Which biaxial strain in the (001) plane gives Ta2Nb2V2C5N (Pm) a strain normal to the plane of 1.946 %, within 0.200 %? Calculations with PET-OMat-S in UPET settle this. The workflow accepts only -2, -1, +1 and +2 % as settings, so the answer has to come from this list.

The first run, at +2 %, gives -2.198 %. The current value is too low. Physics tells us that a crystal that is stretched in a plane usually gets thinner across it. On that basis we pick +1 % next and get -1.106 %.

From the last two runs, a linear estimate gives about -1.8 %. The nearest setting we can use is -2 %, and it gives 1.966 %. This meets the target of 1.946 % within the tolerance, which ends the search after three runs.